The strain along [110] under uniaxial stress at which ZrAg (P4/nmm) reaches a set density

This section looks for the strain along [110] under uniaxial stress that gives ZrAg (P4/nmm) a density of 8.472 g/cm³, within 0.009 g/cm³. All runs use PBEsol in the unnamed plane-wave code. Calculations are available only at 0, +1.2, +2.4 and +3.6 %.

The first run is at 0 %. It gives 8.532 g/cm³. A result that is too high calls for a change of setting. The change is chosen because stretching a crystal usually lowers its density. +2.4 % is taken next. It yields 8.446 g/cm³. The last two runs define a straight line. It meets the target at about +1.7 %. The next run is at +1.2 %, the nearest available setting, and gives 8.490 g/cm³. The search ends without a match. The results for the adjacent settings +1.2 % and +2.4 % bracket the target of 8.472 g/cm³. Both miss the tolerance. The nearer result is 8.490 g/cm³, from +1.2 %. A straight line between them crosses the target at about +1.7 %.